A change in volume per atom of 1.78 %, to within 0.10 %, is sought among 14 gold-doped crystals that contain silicon. One candidate at a time is calculated with PBEsol in VASP.

The distance to the site's neighbours of each candidate is known from earlier calculations and is listed in the following table.

| candidate | crystal structure | defect | mean distance to neighbours (Å) |
|---|---|---|---|
| Mn2SiS4 | Pnma | Au-doped, cell of 28 atoms | 2.66 |
| Co8Si7Ge | R3 | Au-doped, cell of 32 atoms | 2.62 |
| Co3NiSi4 | R3 | Au-doped, cell of 32 atoms | 2.62 |
| NiPd2PtSi2 | P-4m2 | Au-doped, cell of 24 atoms | 2.68 |
| CoIrSi4 | P4/mmm | Au-doped, cell of 24 atoms | 2.54 |
| MgSiN2 | R-3m | Au-doped, cell of 28 atoms | 2.27 |
| NiRuSi2 | P2_1 | Au-doped, −2% biaxial strain in the (001) plane, cell of 32 atoms | 2.68 |
| CoNiSi4 | R-3m | Au-doped, cell of 24 atoms | 2.49 |
| Pd4Pt2Si3 | Amm2 | Au-doped, cell of 36 atoms | 2.51 |
| Pt2Si | I4/mmm | Au-doped, cell of 24 atoms | 2.72 |
| Mg2SiSnO6 | R3 | Au-doped, cell of 40 atoms | 2.28 |
| MgSiO3 | C2/c | Au-doped, cell of 40 atoms | 2.30 |
| Co3IrSi3Ge | R3 | Au-doped, cell of 32 atoms | 2.65 |
| PdPt3Si4 | Pm | Au-doped, cell of 32 atoms | 2.70 |

Earlier results for gold-doped crystals that contain silicon show that a larger distance to the site's neighbours mostly goes with a smaller change in volume per atom. This is used to guide the choice of candidates.

The search is begun with Au-doped PdPt3Si4, for which 0.74 % is obtained. The value falls short of the target. Next, Au-doped CoIrSi4 is chosen for its smaller distance to the site's neighbours (2.54 Å), and 1.73 % is obtained. The crystal looked for is thus identified, its result matching the target of 1.78 %.